Task: pick out, from 13 crystals that contain molybdenum, one with a formation energy of -0.39 eV/atom (within 0.02 eV/atom). The formation energy comes from PET-OMat-S+D3(BJ) runs in UPET, one crystal per run.

Each candidate's mean nearest-neighbour distance is already known from earlier work. Here they are.

```
candidate          mean nearest-neighbour distance (Å)
W2MoSe3S3 (Cm)                                    2.44
WMo2Te3Se3 (Cm)                                   2.60
WMoSi4 (P2)                                       2.54
WMo3S8 (Imm2)                                     2.40
W3MoTe4Se4 (Pm)                                   2.60
MoSe2 (P6_3/mmc)                                  2.53
MoSnS4 (P-6m2)                                    2.50
WMoTe2S2 (P-6m2)                                  2.57
Mo4Te4Se3S (P3m1)                                 2.59
MoSeS (C2/m)                                      2.44
Mo4Te3Se4S (P3m1)                                 2.56
MoSeS (R3m)                                       2.44
WMoSe3S (Cm)                                      2.49
```

In crystals that contain molybdenum, mean nearest-neighbour distance and formation energy mostly move together. Those with a larger mean nearest-neighbour distance tend to have a higher formation energy. We choose with this in mind. Start with Mo4Te3Se4S. The calculated formation energy is -0.54 eV/atom. The value falls short. We choose WMo2Te3Se3 next, since its mean nearest-neighbour distance, 2.60 Å, is larger. It gives -0.40 eV/atom. This crystal meets the target of -0.39 eV/atom. The search is complete.